A target elastic constant C11 among crystals that contain niobium

The target is an elastic constant C11 of 317.60 GPa with a tolerance of 20.00 GPa, among 14 crystals that contain niobium. Calculations use PET-OMat-S in UPET, one candidate at a time. The table lists the mean nearest-neighbour distance of each candidate, taken from earlier calculations.

```
candidate   structure  mean nearest-neighbour distance (Å)
NbV3C4          Pm-3m                                2.134
NbGa12           Im-3                                2.827
Nb4MoCN4          R3m                                2.189
Ta2NbC3        I4/mmm                                2.229
Ta3Nb2         I4/mmm                                2.872
Ti3NbN4        I4/mmm                                2.130
Nb4Sn3         I4/mmm                                2.938
NbGaNi2        P4/mmm                                2.557
NbWMoSi6         I4mm                                2.630
TiTaNbCo9        P4mm                                2.543
TiNb2N3        I4/mmm                                2.132
TiNbAl2Ru4       R-3m                                2.638
TiNbAl10         P312                                2.804
NbCrW2P2         P4mm                                2.536
```

The choice follows a trend from earlier results for crystals that contain niobium: where the mean nearest-neighbour distance is larger, the elastic constant C11 is mostly lower. NbGa12 is calculated first and gives 82.54 GPa. To raise the value, the next choice has a smaller mean nearest-neighbour distance: Ta2NbC3, with 2.229 Å, giving 531.13 GPa. A straight line through the last two results puts the target at a mean nearest-neighbour distance of about 2.514 Å. Of the remaining candidates, NbCrW2P2 comes nearest (2.536 Å) and gives 362.04 GPa. A straight line through the two latest results reaches the target at a mean nearest-neighbour distance near 2.617 Å. NbWMoSi6 has the closest mean nearest-neighbour distance of the remaining crystals, 2.630 Å, and yields 324.81 GPa. This is the crystal the search was looking for. It took four runs.